Which of these 15 crystals that contain nitrogen has a minimum direct gap of 2.43 eV, within 0.20 eV? The minimum direct gap is calculated for one candidate at a time with HSE06@PBE in GPAW. The structures come from an earlier relaxation with PBEsol. For guidance, here is the known mean atomic mass of each candidate.

| candidate | structure | mean atomic mass (u) |
|---|---|---|
| Mg4Hf2SiGeN8 | P1 | 41.69 |
| Zr2N2O | I4/mmm | 45.29 |
| ZnH4SeN2 | P2_1 | 22.05 |
| YInN2 | I4_1/amd | 57.94 |
| CsN3 | P4/mmm | 43.73 |
| AlBN2 | C2 | 16.45 |
| Ca2IN | R-3m | 55.27 |
| AlInBN3 | P3m1 | 32.44 |
| Si3N4 | P6_3/m | 20.04 |
| CdCN2 | I-42d | 38.11 |
| AlB3N4 | P3m1 | 14.43 |
| Y4InN5 | Immm | 54.05 |
| Ge5SnN8 | I-4 | 42.42 |
| Hf5GeN8 | F-43m | 76.94 |
| Li3AgH8N4 | I-4 | 12.05 |

Earlier results for crystals that contain nitrogen show that those with a higher mean atomic mass mostly have a smaller minimum direct gap. We use this to choose the next candidate. The first candidate is Li3AgH8N4. Its minimum direct gap comes out at 3.56 eV. The result is too high. We move to ZnH4SeN2, whose mean atomic mass is higher at 22.05 u, and get 3.62 eV. The result for ZnH4SeN2 moved away from the target, against the rule of thumb. So the mean atomic mass is not all that counts. Since the result is too high, we turn to CdCN2, which has a higher mean atomic mass (38.11 u). It gives 4.09 eV. This time the mean atomic mass misled, and the result for CdCN2 moved away from the target. The search goes on. Since the result is too high, we turn to YInN2, which has a higher mean atomic mass (57.94 u). It gives 2.45 eV. That matches 2.43 eV within the tolerance, so this is our crystal.